**Screening elemental crystals for a chosen value of elastic constant C44**

Using r2SCAN in the unnamed code, we calculate the elastic constant C44 of 11 elemental crystals one at a time until one reaches 69 GPa, within 7 GPa. Earlier calculations provide the volume per atom for each of the candidates, which we collect in the table below.

| candidate | volume per atom (Å³) |
|---|---|
| Li (bcc) | 21.044 |
| Hf (fcc) | 22.404 |
| Cr (bcc) | 11.324 |
| Ru (bcc) | 13.931 |
| Ag (bcc) | 17.409 |
| Li (fcc) | 21.018 |
| Tc (fcc) | 14.286 |
| Na (bcc) | 37.653 |
| Ge (diamond) | 22.827 |
| Sr (bcc) | 55.651 |
| Na (I4/mmm) | 37.657 |

To decide which candidate to try, we rely on earlier results for elemental crystals, in which those with a larger volume per atom mostly have a lower elastic constant C44.

The search starts with Tc, for which the result is 181 GPa. Since the result is above the target, we turn to a crystal with a larger volume per atom, namely Na (bcc) (37.653 Å³). It gives 6 GPa. That is too low, so the next candidate should have a smaller volume per atom: Ge, with 22.827 Å³, which gives 66 GPa. This crystal satisfies the target of 69 GPa, which ends the search.